For Al2Ir (P4/mmm), the question is which strain along [110] under uniaxial stress gives a volume per atom of 17.584 Å³ within 0.004 Å³. Each run is an RPBE calculation in SIESTA. The answer is limited to the computed settings, which are 0, +0.5, +1 and +1.5 %.

Starting at 0 %, the run gives 17.557 Å³.
The current result is too low, and stretching a crystal usually gives it more volume. The search therefore moves to +0.5 %. This gives 17.583 Å³.
This value is close enough to 17.584 Å³, so no further runs are needed. Total: two runs.